The aim is to find the pressure that brings the minimum optical phonon frequency of Si2GeSn (P3m1) to 46.27 cm⁻¹ within 0.50 cm⁻¹. We calculate this with PBE in the unnamed code. We compute this quantity only at 0, 1, 2 and 4 GPa.

The search begins at 0 GPa, which yields 56.22 cm⁻¹.

The search starts at one end of the range, where the value turns out too high. The remaining settings all lie on one side, and the run with 1 GPa returns 54.21 cm⁻¹.

Drawing a straight line through the two latest results places the target at about 5.0 GPa. At the nearest setting, 4 GPa, we find 46.29 cm⁻¹.

With this value inside the tolerance around the target of 46.27 cm⁻¹, the search concludes.

The following table collects every run in the order we carried it out.

```
pressure (GPa)  min. optical phonon at Γ (cm⁻¹)
0                                         56.22
1                                         54.21
4                                         46.29
```